The question was at which biaxial strain in the (001) plane the strain normal to the plane of Mg2TeSe (I-42d) came to -3.6 %, within 0.3 %. This was answered by r2SCAN calculations in the unnamed plane-wave code. Only the settings -2.4, -1.2, +1.2 and +2.4 % were available for runs.

Run 1 was made at -1.2 % and gave 1.6 %.

Since the value was too high and a crystal that is stretched in a plane usually gets thinner across it, the setting was moved to +1.2 %. That run gave -1.7 %.

A linear estimate placed the target at about +2.6 %. The run was made at +2.4 % instead, as the nearest possible setting, and gave -3.4 %.

This result was close enough to the target of -3.6 %, within the tolerance, and the search was finished.